For SrZnPdGe2 (I-4m2), the strain along [100] under uniaxial stress giving a mean nearest-neighbour distance of 2.7341 Å within 0.0002 Å is sought by calculation (PET-OMat-S, UPET). Runs can be set up at -1.5, 0, +1.5 and +3 %. Intermediate settings are not possible.

Initial setting 0 %. Result: 2.7333 Å.

Value too low at this point. Because stretching a crystal usually moves its atoms apart, the correction points toward +1.5 %. Run at +1.5 %: 2.7336 Å.

The last two runs, joined by a straight line, put the target near +4.0 %. At +3 %, the nearest setting, the result is 2.7342 Å.

That meets the target 2.7341 Å within tolerance. Search stopped after three runs.

Below is a list of each run from first to last.

\begin{tabular}{lr}
\hline
strain (\%) & mean nearest-neighbour distance (Å) \\
\hline
0 & 2.7333 \\
1.5 & 2.7336 \\
3 & 2.7342 \\
\hline
\end{tabular}